**Lattice parameter c of TlPbI2Br (Pmmm) as a function of pressure**

Which pressure gives TlPbI2Br (Pmmm) a lattice parameter c of 8.3229 Å within 0.0040 Å? Calculations with PBEsol in VASP answer this. Runs are restricted to 0, 0.5, 1, 1.5 and 2 GPa, with no intermediate settings possible.

At 2 GPa, the first calculation yields 8.2580 Å. The current value is too low. It is known that pressure usually shortens the lattice parameters. Accordingly, 1.5 GPa comes next and yields 8.2775 Å. The last two runs, joined by a straight line, point to about 0.34 GPa. At 0.5 GPa, the nearest setting available, the result is 8.3216 Å. This is within the tolerance, so the search ends after three runs.